### Tuning the lattice parameter c of Al6Cu2Rh (C2/m) by pressure

Using VASP with r2SCAN, we searched for the pressure that brought the lattice parameter c of Al6Cu2Rh (C2/m) to 6.31 Å, within a tolerance of 0.01 Å. Only the settings 0, 5, 10 and 15 GPa were available for the calculations.

The starting point was 0 GPa, with a result of 6.56 Å. The next step followed from the fact that pressure usually shortens the lattice parameters. Given that the value so far was too high, 5 GPa was evaluated and produced 6.46 Å. The last step went in the right direction but not far enough, so the next run was made further on, at 15 GPa. It gave 6.31 Å. With this value within the tolerance, the search ended.

The runs were performed in the sequence given in the following table.

| pressure (GPa) | c (Å) |
|---|---|
| 0 | 6.56 |
| 5 | 6.46 |
| 15 | 6.31 |